The question here is at which biaxial strain in the (001) plane the density of TiSnPb2O6 (P4mm) reaches 8.656 g/cm³, within 0.001 g/cm³. We answer it with PBEsol calculations in GPAW. The calculations are restricted to the following settings: -1, 0, +1 and +2 %.

At 0 %, the starting point, the result is 8.654 g/cm³.

Because stretching a crystal usually lowers its density, a result that is too low tells us which side of the range to try next. We therefore choose -1 % and obtain 8.656 g/cm³. The result is close enough to the target of 8.656 g/cm³, and the search stops after two runs.